At which strain along [110] under uniaxial stress does the uniaxial stress of Zr2SiGeO8 (I-4) equal -9.05 GPa, within 0.90 GPa? Calculations with rigid-ion Morse in LAMMPS settle it. Only -2.4, -1.2, +1.2 and +2.4 % can be used. Other settings are not available for runs.

At -1.2 %, the first calculation gives -4.49 GPa. So far the result is too high. Since more stretching needs more tensile stress, the search moves to -2.4 %. That run gives -9.16 GPa. That is close enough to -9.05 GPa. No further runs are needed.